Our aim was to locate the pressure at which Ba2Na2H3F3 (P-4m2) has a band gap of 3.618 eV, allowing a deviation of 0.010 eV, and we did this through a series of PBE+D3(BJ) calculations in Quantum ESPRESSO 7.5. The geometries entering these calculations come from an earlier relaxation with PBEsol. The calculations could only be carried out at 0, 3, 6 and 12 GPa, so the answer has to be read from these settings.

At 0 GPa, the first calculation returned 3.444 eV. After the first run, made at an extreme of the range, came out too low, the direction of the search was fixed, and the following run at 3 GPa produced 3.552 eV. From a linear estimate based on the last two runs we expected the target at about 4.8 GPa, so we ran at 6 GPa, the closest setting available, and obtained 3.616 eV. Since this is within the tolerance, the search was complete.

The following table gathers the runs covered so far and keeps them in the order in which they were done.

```
pressure (GPa),band gap (eV)
0,3.444
3,3.552
6,3.616
```